The task is to find the pressure giving WMoSe2S2 (R3m) a band gap of 0.44 eV, to within 0.01 eV. Runs are done with rev-vdW-DF2 in Quantum ESPRESSO. The structures used here had been relaxed with PBE+D3(BJ). Only the settings 0, 1, 2 and 3 GPa are available for runs.

We start at 0 GPa and obtain 0.58 eV. Result of the first run: too high, at the end of the range of settings. The search therefore continues on the one remaining side, with 2 GPa, which gives 0.44 eV. The target, 0.44 eV, is met within tolerance. Search complete.